We want to find the strain along [110] under uniaxial stress that brings the volume per atom of AuRhPb4 (I422) to 23.300 Å³, with a tolerance of 0.010 Å³, using PBEsol calculations in VASP. In this exercise the calculations can be carried out only at the settings -1.6, -0.8, 0, +0.8 and +1.6 %, so the answer must be chosen from among these values.

We begin at 0 % and obtain 23.354 Å³.

At this stage the value is too high. It is known that stretching a crystal usually gives it more volume, and so the setting −1.6 % should bring the value closer to the target. The run gives 23.259 Å³.

From a linear estimate through the last two runs, the target should lie near −0.91 %. The closest setting on offer is −0.8 %, which gives 23.305 Å³.

This falls within the tolerance, and with it the search ends after three runs in all.